# The longitudinal speed of sound of crystals that contain aluminium and the search for a match

This search runs through 8 crystals that contain aluminium, one calculation at a time, until one has a longitudinal speed of sound of 5.820 km/s, within 0.100 km/s. All calculations use PET-OMat-S in UPET. Here is the mean nearest-neighbour distance for each candidate, as found in earlier calculations.

| candidate | structure | mean nearest-neighbour distance (Å) |
|---|---|---|
| Al2CoNi | Pmm2 | 2.45 |
| Al5Sb4P | R3m | 2.60 |
| Al3SbAs2 | P3m1 | 2.52 |
| Li4Al2Ga2Te5Se3 | P1 | 2.54 |
| Hf8Al3Ge | P422 | 2.80 |
| Mn2AlCo4Ge | P4/mmm | 2.47 |
| Al2CoNi | Pmma | 2.48 |
| AlGa2BN4 | P-42m | 1.76 |

Among crystals that contain aluminium, a larger mean nearest-neighbour distance has mostly gone together with a lower longitudinal speed of sound in earlier results, and the search makes use of this.

The calculation for Al2CoNi (Pmma), the first candidate, gives 6.168 km/s. The last result lies above the target, which calls for a larger mean nearest-neighbour distance. The candidate Li4Al2Ga2Te5Se3, at 2.54 Å, yields 3.501 km/s. To bring the value up toward the target, we take Al3SbAs2, with a smaller mean nearest-neighbour distance of 2.52 Å. Its result is 5.239 km/s. No crystal turns up at the end of this search. What the calculations have shown, combined with the rule used to pick candidates, is that the right mean nearest-neighbour distance should fall between 2.48 Å and 2.52 Å. None of the candidates still untested has a value in that interval. Among the three runs carried out, Al2CoNi (Pmma) came nearest, at 6.168 km/s.